At which biaxial strain in the (0001) plane does the band gap of SiC (P-6m2) come to 1.598 eV, within 0.008 eV? I answered this with calculations using LDA (VWN) in FLEUR. The crystal structures had been relaxed with rev-vdW-DF2 before these calculations. Only -1.5, -1, -0.5 and 0 % can be used as settings.

Starting at 0 %, I obtain 1.544 eV. The value from the first run, taken at an end of the range, was too low. The settings left to try all lie on the same side of it. Of these, -1 % is next, with a result of 1.651 eV. A linear estimate from the last two points gives about -0.50 %, so I chose the nearest available setting, -0.5 %. This yields 1.599 eV. This falls within the tolerance, which ends the search after three runs.